The question is at which share of In replaced by Ga the lattice parameter a of InSb (zinc blende) reaches 6.55 Å, within 0.02 Å. Calculations with r2SCAN in VASP answer it. Runs are available only at 0, 25, 50, 75 and 100 %.

Starting at 50 %, the calculation gives 6.35 Å.

The value falls short of the target. With only one run the direction is unclear. At 0 %, the second run gives 6.56 Å. The search finished after two runs. The last result is within the tolerance.